### Solution: choosing the biaxial strain in the (0001) plane that gives NaS (P-62m) its wanted minimum direct gap

Sought is the biaxial strain in the (0001) plane that brings the minimum direct gap of NaS (P-62m) to 1.57 eV, to within 0.01 eV, as calculated with PBE+D3(BJ) in GPAW. All structures come from an earlier relaxation with PBE, a different method. At settings other than -2, -1, 0, +1 and +2 %, no runs are possible.

Run one is made at 0 % and gives 1.67 eV. That is too high, and one run alone does not show which way to go, so a second run is made at +1 %. It gives 1.72 eV. Drawing a straight line through the last two results puts the target at about -2.0 %, so -2 % is run next and gives 1.58 eV. That result is close enough to the target of 1.57 eV, and the search stops after three runs.